# Formation energy among crystals that contain titanium

We look for a crystal with a formation energy of -1.7268 eV/atom, allowing 0.1000 eV/atom. There are 12 candidates, all crystals that contain titanium. The calculations use SevenNet-0 in SevenNet, one candidate at a time. Earlier calculations give the mean nearest-neighbour distance of each candidate. The table lists them.

<table>
<tr><th>candidate</th><th>structure</th><th>mean nearest-neighbour distance (Å)</th></tr>
<tr><td>TiTaW2</td><td>Cmm2</td><td>2.7052</td></tr>
<tr><td>TiSiGe</td><td>F222</td><td>2.6134</td></tr>
<tr><td>Zr3TiN4</td><td>Pm-3m</td><td>2.2746</td></tr>
<tr><td>Ti2NbSnO8</td><td>Imm2</td><td>2.0033</td></tr>
<tr><td>Gd3TiC</td><td>Pm-3m</td><td>2.7107</td></tr>
<tr><td>TiNbCN</td><td>R3m</td><td>2.1685</td></tr>
<tr><td>TiMnCo2</td><td>Heusler</td><td>2.5350</td></tr>
<tr><td>Zr3Ti2NbN6</td><td>C2/m</td><td>2.1864</td></tr>
<tr><td>Ba3ZrTi2O9</td><td>Pmm2</td><td>2.1348</td></tr>
<tr><td>TiSnO4</td><td>Cmmm</td><td>2.0015</td></tr>
<tr><td>TiTaC2</td><td>R-3m</td><td>2.1952</td></tr>
<tr><td>HfTiPb2O6</td><td>Fm-3m</td><td>2.1702</td></tr>
</table>

Earlier results for crystals that contain titanium show that a larger mean nearest-neighbour distance mostly goes with a higher formation energy. We use this to choose.

We begin with Gd3TiC and get 0.0578 eV/atom. The result is above the target. We pick a crystal with a smaller mean nearest-neighbour distance. This is Zr3TiN4, at 2.2746 Å. It gives -1.6912 eV/atom. This is the crystal we were looking for.